The mean nearest-neighbour distance of GePb3S4 (P4/mmm) depends on the pressure. Which pressure gives 2.792 Å, within 0.002 Å? LDA calculations in SIESTA 5.4.2 are used to find out. Runs are available only at 0, 1, 2 and 3 GPa.

The search starts at 0 GPa. The result is 2.805 Å. So far the value is too high. The search moves to 1 GPa because pressure usually brings the atoms closer together. Result: 2.792 Å. This meets the target of 2.792 Å. No further runs.